The question was which of 14 crystals that contain indium had a maximum zone-centre phonon frequency without LO shift of 444 cm⁻¹, within 20 cm⁻¹. It was answered by PET-MAD-S 1.6 calculations in UPET, one candidate after another. Values of the mean nearest-neighbour distance were available from earlier calculations for all candidates. They are collected in the table below.

| candidate | structure | mean nearest-neighbour distance (Å) |
|---|---|---|
| InTl2Cl3 | Cmmm | 3.3049 |
| InN | rock salt | 2.3264 |
| RbInTe2 | I4/mcm | 3.0599 |
| Ga3In2Sb5 | R3m | 2.6998 |
| Ti3In3Ir2 | P-62m | 2.7639 |
| In5Sb4As | Imm2 | 2.7578 |
| GaIn3Sb4 | R3m | 2.7685 |
| Sc2AlIn2N5 | Imm2 | 2.1857 |
| Ga3InSb2P2 | R3m | 2.5109 |
| MgGaIn | I-4m2 | 2.8630 |
| Al2In2BiAs3 | Pm | 2.5377 |
| In2AsP | P2_1/m | 2.4590 |
| InAlN2 | P3m1 | 1.9514 |
| GaIn4As5 | R3m | 2.5831 |

Among crystals that contain indium, a larger mean nearest-neighbour distance mostly went with a lower maximum zone-centre phonon frequency without LO shift in earlier results, and the search made use of this. First, MgGaIn was calculated, giving 235 cm⁻¹. Since the value was too low, Ga3InSb2P2 was calculated next, as its mean nearest-neighbour distance of 2.5109 Å was smaller. The result was 349 cm⁻¹. From the last two results, a straight line pointed to a mean nearest-neighbour distance of about 2.2175 Å. The remaining crystal closest to this was Sc2AlIn2N5, with 2.1857 Å. Its result was 690 cm⁻¹. A linear estimate from the last two results placed the target near a mean nearest-neighbour distance of 2.4203 Å. The closest remaining candidate was In2AsP, at 2.4590 Å, which gave 446 cm⁻¹. This crystal met the target of 444 cm⁻¹ and was therefore the one sought.